Goal for YB2 (P6/mmm): find the share of Y replaced by Zr at which its longitudinal speed of sound reaches 8.8 km/s, within 0.1 km/s. We calculate this with PBEsol in VASP. The available settings are limited to 0, 25, 50, 75 and 100 %, and the answer must be sought among these.

First run at 0 %: 8.6 km/s.

Since the first run already used an extreme setting and its value was too low, the search can only move one way. 25 % is next and gives 8.8 km/s.

That matches 8.8 km/s within the tolerance. Search finished.